A bulk modulus of 45 GPa, to within 6 GPa, is the aim of a search among 11 crystals of two elements. Candidates are calculated one at a time with vdW-DF3-opt2 in Quantum ESPRESSO.

The candidates are listed below together with their volume per atom, taken from earlier calculations.

| candidate | volume per atom (Å³) |
|---|---|
| Si5Sn (I-4m2) | 22.461 |
| Zr3C2 (P-3m1) | 15.457 |
| CuO (rock salt) | 9.297 |
| ZnO (rock salt) | 9.888 |
| AlB2 (P6/mmm) | 8.546 |
| Te2S (Fmmm) | 29.877 |
| MgB2 (P6/mmm) | 9.519 |
| ZrN (rock salt) | 11.975 |
| Y4O (Pm-3m) | 23.555 |
| HgSe (zinc blende) | 29.911 |
| CdSe (zinc blende) | 29.014 |

For crystals of two elements, a larger volume per atom has mostly been found together with a lower bulk modulus. The next candidate is chosen on this basis.

As the first candidate, ZrN is calculated, and its bulk modulus comes out as 261 GPa.

As the value is too high, HgSe is calculated next, its volume per atom being larger at 29.911 Å³. The result is 47 GPa.

With this result, the search is concluded. This crystal meets the target.